Matching a set ionisation energy among sheets that contain tellurium

Target: an ionisation energy of 5.338 eV, within 0.020 eV, among 8 sheets that contain tellurium. Candidates are run one by one with HSE06 in the unnamed code. All crystal structures had first been relaxed with PBEsol. Known band gap of the candidates, from earlier calculations, is listed below.

```
candidate  band gap (eV)
Y2Te2Se             1.41
Sc2SnTe4            0.93
Ga3Te2Se            2.33
SnBi2Te4            1.10
Ga6Te4SeS           2.42
Bi2Te2Se            1.37
Ga3Te2S             2.43
P2Te2Se             0.97
```

Earlier results for sheets that contain tellurium show that those with a larger band gap mostly have a higher ionisation energy. This guides the choice here.

Calculated first, Ga6Te4SeS has an ionisation energy of 5.653 eV. That is too high, so a crystal with a smaller band gap is next: Ga3Te2Se, at 2.33 eV. It gives 5.546 eV. The result exceeds the target, so the search moves to a smaller band gap: Y2Te2Se (1.41 eV) yields 6.269 eV. Y2Te2Se goes the wrong way despite its band gap. Other factors count too, and the search continues. To bring the result down toward the target, we choose a smaller band gap: Sc2SnTe4 with 0.93 eV, giving 5.343 eV. That matches the target of 5.338 eV, so this is the crystal sought. The search ends after four runs.